The search covers 13 crystals of space group P4mm. Target: a volume per atom of 14.460 Å³, within 0.100 Å³. Each candidate is calculated in turn, with MACE-MPA-0 in MACE. Below, each candidate appears with its known mean atomic mass.

| candidate | mean atomic mass (u) |
|---|---|
| AlCoCuRu | 62.6 |
| Al3NiPtRh | 72.9 |
| Al2CuRh | 55.1 |
| Ga2Fe3Co3Ir2 | 86.8 |
| VPtRu3Si5 | 69.0 |
| Ni3Ag3Sb2 | 92.9 |
| ZrSnPb2O6 | 72.0 |
| CrFeNi2 | 56.3 |
| SmB5P | 33.6 |
| ZrNb2Pb3O9 | 69.5 |
| Al5Co2PtRu2 | 65.0 |
| TiTaCoRu | 97.2 |
| TiFeNiRe | 87.2 |

Earlier results cover crystals of space group P4mm. In these, the volume per atom is mostly larger where the mean atomic mass is higher. The search uses this as a guide.

First up: ZrSnPb2O6, with a calculated volume per atom of 14.752 Å³. The result exceeds the target. So the search moves to a lower mean atomic mass, picking VPtRu3Si5 (69.0 u). The result is 12.889 Å³. The result falls short of the target. So the search moves to a higher mean atomic mass, picking ZrNb2Pb3O9 (69.5 u). The result is 14.436 Å³. This is the crystal sought. The search ends.